## Picking one of the crystals of space group Pm-3m that contain nitrogen by its minimum direct gap

Here we search 8 crystals of space group Pm-3m that contain nitrogen for a minimum direct gap of 1.10 eV. The tolerance is 0.08 eV. We calculate one candidate after the other with HSE06@PBE in GPAW. We did not relax the structures with the same method. That step was done with PBEsol. The table below gives the known mean atomic mass of each candidate.

```
candidate  mean atomic mass (u)
Sr3SbN                    79.73
Ca3NF3                    27.32
Ca3SbN                    51.20
GaAl3N4                   25.84
Sr3BiN                    97.17
Ca3NCl3                   34.37
Sr3AsN                    70.36
Sr3PN                     61.57
```

We can lean on earlier results for crystals of space group Pm-3m that contain nitrogen. In those, crystals with a higher mean atomic mass mostly had a smaller minimum direct gap. The choice follows this trend.

We start with Sr3PN. The result is 1.51 eV. Too high. The next candidate should have a higher mean atomic mass. We choose Sr3SbN, whose mean atomic mass is 79.73 u, and get 1.16 eV. It meets the target within the tolerance. We have found our crystal.